At which share of Si replaced by C does the mean nearest-neighbour distance of Si (diamond) reach 1.6199 Å, within 0.0300 Å? Calculations with WC in SIESTA 5.4.2 answer this. Runs can only be done at 0, 37.5, 50, 87.5 and 100 %. Nothing in between is available.

We start at 0 % and obtain 2.3660 Å. With the first run at an extreme setting giving too high a value, there was only one way to go, and 37.5 % was run next, giving 1.9981 Å. From a linear estimate through the last two points, the target lies near 76 %. The closest available setting, 87.5 %, yields 1.6368 Å. This lies within the tolerance, and the search ends.